# Control of density in AlAs (rock salt) by share of As replaced by Sb

At what share of As replaced by Sb does the density of AlAs (rock salt) reach 4.506 g/cm³, within 0.030 g/cm³? Calculations with PET-OMat-S in UPET are used to answer this. The available settings are limited to 0, 25, 50, 75 and 100 %.

The search begins at 100 %, with a result of 5.200 g/cm³. The value from the first run, at the end of the range, is too high. The search therefore continues on the one remaining side with 75 %, which yields 5.027 g/cm³.

This step was in the right direction but too short. Continuing to 25 % gives 4.681 g/cm³. The change was in the right direction, though too small, so 0 % is tried next, with 4.524 g/cm³. This meets the target: 0 %, with 4.524 g/cm³.